The question is which of 10 crystals of space group P3m1 reaches a density of states near the Fermi level of 0.224 states/eV per atom, within 0.009 states/eV per atom. Candidates are calculated one after another using optB88-vdW in CP2K. Relaxation was done separately, with PBE, ahead of these calculations.

Each candidate is listed with its mean atomic mass, which is already known.

```
candidate  mean atomic mass (u)
TaSi4C5                    35.3
TaPC2                      59.0
Si3GeSnC3                  39.0
NbW2CN2                    83.4
NbMo2CN2                   54.1
NbSiC2                     36.3
TaSbC2                     81.7
Si2GeC                     35.2
HfMoCN                     75.1
Ga2PN                      46.1
```

Among crystals of space group P3m1, a higher mean atomic mass has mostly gone with a higher density of states near the Fermi level in earlier results, so that guides which candidate to try.

The first candidate is TaPC2. Its density of states near the Fermi level comes out as 0.257 states/eV per atom.

Since the value is too high, NbMo2CN2 is tried next for its lower mean atomic mass of 54.1 u. It gives 0.337 states/eV per atom.

The result for NbMo2CN2 moved away from the target, against the rule of thumb, so the mean atomic mass is not all that counts. The search goes on. Since the value is too high, Si2GeC is tried next for its lower mean atomic mass of 35.2 u. It gives 0.226 states/eV per atom.

Close enough to 0.224 states/eV per atom, so this crystal is the one looked for.